Target: an electron affinity of 4.4 eV, within 0.1 eV. Candidates: 12 films with (100) faces. Method: HSE06@PBE in GPAW, one calculation per candidate. The geometries come from an earlier relaxation with PBEsol. Each candidate's band gap is available from earlier work, summarised here:

| candidate | crystal structure | film | band gap (eV) |
|---|---|---|---|
| BaCdPF(100) | P4/nmm | 6.4 Å | 1.403 |
| BiSbSe3(100) | Pnma | 11.6 Å | 1.408 |
| BaHCl(100) | – | 9 Å, Ba at the surface | 4.626 |
| MgPbO2(100) | P4/nmm | 6.0 Å | 2.614 |
| LiSiNO(100) | Pca2_1 | 7.8 Å | 5.012 |
| InAlN2(100) | Pna2_1 | 14.3 Å | 2.143 |
| InHO2(100) | Pmn2_1 | 6.6 Å | 3.389 |
| RbAuO2(100) | Cmcm | 4.7 Å | 3.423 |
| NaLiGa2Te4(100) | I-4 | 13.5 Å | 2.270 |
| IrSbTe(100) | Pca2_1 | 6.4 Å | 0.790 |
| AlGa2As2P(100) | I-4m2 | 4.0 Å | 2.425 |
| MgGe3SnO8(100) | – | 10 Å, Sn at the surface | 4.557 |

In earlier results for films with (100) faces, a smaller electron affinity mostly came with a larger band gap, so the band gap serves as a guide. First up is InAlN2(100), which gives 4.0 eV. The result is below the target. Moving to a smaller band gap, we try BiSbSe3(100) (1.408 eV), which gives 4.1 eV. Too low, so the next pick has a smaller band gap. That is IrSbTe(100), at 0.790 eV, and it comes out at 4.4 eV. This is the crystal we were looking for, found after three runs.